### Picking a candidate from crystals that contain selenium with a given minimum direct gap

Out of 11 crystals that contain selenium, the goal is one with a minimum direct gap of 2.4 eV, within 0.1 eV. Candidates are calculated one after another with PBE in VASP. Before these calculations, the structures had been relaxed with a different method, LDA. The mean atomic mass of each candidate, known in advance, is listed here.

| candidate | structure | mean atomic mass (u) |
|---|---|---|
| K2Se3 | Cmc2_1 | 63.0 |
| Cd4HgSeS4 | I-4m2 | 85.7 |
| Zr3HfSe8 | P-4m2 | 90.3 |
| MgSnSeS | R3m | 63.5 |
| Ge2SnTe2Se | P3m1 | 99.7 |
| MgZn3Be2Se6 | P31m | 59.4 |
| Pb3TeSeS | P3m1 | 143.4 |
| Mg3Zn5Te6Se2 | R3m | 82.7 |
| Cd4PbSeS4 | I-4m2 | 86.4 |
| MgZn3Hg2Se6 | P31m | 91.3 |
| MgZn3Cd2Se6 | P31m | 76.6 |

What helps in picking candidates is that, for crystals that contain selenium, earlier results mostly pair a higher mean atomic mass with a smaller minimum direct gap.

Starting with Cd4PbSeS4, the result is 1.2 eV.

The result is below the target, so I moved to a crystal with a lower mean atomic mass, namely MgZn3Be2Se6 (59.4 u). That gives 2.3 eV.

So this crystal is the one, found after two runs.